This search concerns 10 crystals with the rock-salt structure, of which one with a Fermi velocity within 0.20 ×10⁵ m/s of 9.86 ×10⁵ m/s is to be found. Each candidate is evaluated separately in GPAW 26.7.0 with revPBE.

Known values of the mean atomic mass for all candidates are given in the following table.

| candidate | mean atomic mass (u) |
|---|---|
| ScSb | 83.4 |
| VN | 32.5 |
| NbN | 53.5 |
| TaN | 97.5 |
| ZrN | 52.6 |
| NiH | 29.9 |
| VH | 26.0 |
| NbAs | 83.9 |
| CoSi | 43.5 |
| NbC | 52.5 |

The choice of candidates is guided by earlier results for crystals with the rock-salt structure, in which a higher mean atomic mass mostly goes with a higher Fermi velocity.

CoSi was calculated first and yielded 4.21 ×10⁵ m/s.

As the last result is too low, TaN, with a higher mean atomic mass (97.5 u), was calculated next and gave 9.87 ×10⁵ m/s.

With this result inside the tolerance, the search among the crystals was concluded after two runs.